Our goal here: a mean nearest-neighbour distance of 2.5606 Å for AlIr (P3m1), within 0.0007 Å, by choosing the right biaxial strain in the (0001) plane. All runs are done with MACE-MPA-0 in MACE 0.3.16. The available settings are -3, -2, -1 and 0 %. Nothing in between can be computed.

The first setting is -2 %, which gives 2.5689 Å. We are above the target and do not yet know which way to go, so we also run at -3 %. That gives 2.5742 Å. The linear estimate from the last two runs is about -0.4 %. At 0 %, the nearest available setting, we get 2.5603 Å. The result lies within the tolerance, which completes the search.